# Finding the share of Si replaced by Ge that gives SnSiO4 (P2) a target formation energy

Using VASP 6.6.1 with r2SCAN, we search for the share of Si replaced by Ge at which SnSiO4 (P2) has a formation energy of -2.24 eV/atom, to within 0.03 eV/atom. Runs can be done at 0, 33.3, 66.7 and 100 %, but not at any setting in between or beyond.

We start at 66.7 % and get -1.81 eV/atom. The value is above the target, but one run alone cannot tell us which way to move. A second run at 100 % gives -1.60 eV/atom.

Going this way did not help, so we try the other side at 33.3 % and get -2.02 eV/atom. Still short of the target in the same direction, we continue to 0 %, which gives -2.24 eV/atom. With -2.24 eV/atom at 0 %, the target of -2.24 eV/atom is met after four runs.